# Identifying crystals that contain molybdenum with a target bulk modulus

This study searches 13 crystals that contain molybdenum for a bulk modulus of 164 GPa within 8 GPa. Each candidate is evaluated in turn with MACE-MPA-0 as implemented in MACE. The candidates are listed below together with their volume per atom, as obtained in earlier calculations.

```json
[
  {"candidate": "Hf3MoN2", "structure": "Imm2", "volume per atom (Å³)": 14.8},
  {"candidate": "HfW2Mo3C6", "structure": "P3m1", "volume per atom (Å³)": 10.7},
  {"candidate": "Nb3Co8Mo", "structure": "P-4m2", "volume per atom (Å³)": 12.6},
  {"candidate": "TiTaMo2", "structure": "P4mm", "volume per atom (Å³)": 16.6},
  {"candidate": "NbRuMo", "structure": "P3m1", "volume per atom (Å³)": 16.0},
  {"candidate": "TaWMo2P4", "structure": "Pmm2", "volume per atom (Å³)": 14.5},
  {"candidate": "MoTeO6", "structure": "P4/mmm", "volume per atom (Å³)": 14.1},
  {"candidate": "Ta2MoN3", "structure": "P-6", "volume per atom (Å³)": 11.0},
  {"candidate": "MoC", "structure": "WC type", "volume per atom (Å³)": 10.3},
  {"candidate": "CrMoSiGe", "structure": "P2_1", "volume per atom (Å³)": 14.4},
  {"candidate": "AlCu2Mo", "structure": "P4/mmm", "volume per atom (Å³)": 13.3},
  {"candidate": "W2MoN3", "structure": "Amm2", "volume per atom (Å³)": 9.8},
  {"candidate": "MoSiGe", "structure": "P3_212", "volume per atom (Å³)": 14.4}
]
```

In the case of crystals that contain molybdenum, earlier work shows that a larger volume per atom is largely associated with a lower bulk modulus, and the search is steered accordingly. The search starts with AlCu2Mo, yielding 179 GPa. With the value too high, a larger volume per atom is sought, and MoTeO6 (14.1 Å³) is selected. It returns 165 GPa. As this matches the target within the tolerance, the crystal sought has been found and the search terminates.